The biaxial strain in the (100) plane at which the minimum direct gap of HfPbO3 (Amm2) reaches 3.431 eV, within 0.009 eV, is determined from calculations with r2SCAN in VASP. The settings accessible to the calculations are restricted to -1.2, 0, +1.2 and +2.4 %.

The initial run is performed at 0 % and gives 3.329 eV. As the value is too low and one run gives no indication of the direction to take, the calculation is repeated at +1.2 %, yielding 3.394 eV. A linear estimate from the last two runs places the target at about +1.9 %. The calculation is therefore performed at +2.4 %, the closest available setting, and yields 3.429 eV. The result therefore agrees with the target of 3.431 eV within the tolerance, so no further runs were made. In total, three runs were required.